Let me now determine at which share of W replaced by Ta the lattice parameter a of W (bcc) equals 3.262 Å to within 0.008 Å. I calculate it with PBEsol, running VASP 6.6.1. The runs I have available cover 0, 25, 50, 75 and 100 % and nothing in between.

The first run, at 75 %, gives 3.244 Å.
Too low, then. I do not yet know which way to move, so I try 50 %, which gives 3.209 Å.
The last step went the wrong way, so I try 100 %, on the other side. It gives 3.282 Å.
No available setting works here. The target of 3.262 Å falls between the results of the neighbours 75 % and 100 %, and neither is within the tolerance. The closest is 75 % at 3.244 Å. Interpolating linearly, I would expect the target at roughly 87 %.